My question here is simple: what biaxial strain in the (001) plane brings the density of CsScCl4 (P4_2/nmc) to 2.341 g/cm³, give or take 0.008 g/cm³? To find out, I ran PET-MAD-S 1.6 calculations in UPET 0.3.1. I could only run the calculations at -2, -1, 0, +1 and +2 %, so the answer has to come from those settings.

The first calculation, at 0 %, comes out at 2.302 g/cm³. So far the value was too low. It is well established that stretching a crystal usually lowers its density, so the next setting to try was -1 %, and it gave 2.342 g/cm³. This is within the tolerance, so the search is over.